For Ta3Au (Pm-3n), we look for the biaxial strain in the (001) plane that brings the density to 17.123 g/cm³, allowing a deviation of 0.020 g/cm³, and we do so by running PET-OMat-S calculations in UPET. In answering this, we are restricted to the settings at which a run can be made, namely -0.75, 0, +0.75 and +1.5 %.

Our first run is made at −0.75 % and returns 17.296 g/cm³. So far the result is too high. Physics tells us that stretching a crystal usually lowers its density, and following that hint we move to +0.75 %, where the value comes out at 16.964 g/cm³. By a linear estimate from the last two runs, the target should lie at about +0.03 %. The run at 0 %, the nearest setting available, gives 17.131 g/cm³. The result therefore lies close enough to the target of 17.123 g/cm³, and we stop after three runs.